GeSn3O8 (Cmmm) and strain along [001] under uniaxial stress: a step-by-step search for a wanted volume per atom

This search asks which strain along [001] under uniaxial stress gives GeSn3O8 (Cmmm) a volume per atom of 11.75 Å³, with a tolerance of 0.01 Å³. The answer comes from a series of calculations with PBE in GPAW. Only -3, -2, -1 and 0 % are available as settings for the runs, and any answer must be chosen from among them.

The first run is made at 0 % and gives a value of 11.78 Å³. Since the result so far is too high and since stretching a crystal usually gives it more volume, the sensible next step is −2 %. Running it gives 11.71 Å³. A straight line through the last two runs reaches the target at about −0.9 %. The nearest setting available is −1 %, and it gives 11.75 Å³. That result is close enough to the target, 11.75 Å³, and the search ends after three runs.